Using GPAW with r2SCAN, we search for the pressure that brings the Fermi velocity of HgO (rock salt) to 3.15 ×10⁵ m/s within 0.01 ×10⁵ m/s. Calculations are available only at 0, 4, 8, 12 and 16 GPa.

Starting from 16 GPa, the calculation gives 3.25 ×10⁵ m/s.

The first run used a setting at one end of the available range and gave a value above the target, so only settings on one side remain. The next run, at 8 GPa, gives 3.14 ×10⁵ m/s. The result is close enough to the target of 3.15 ×10⁵ m/s, so no further runs are needed.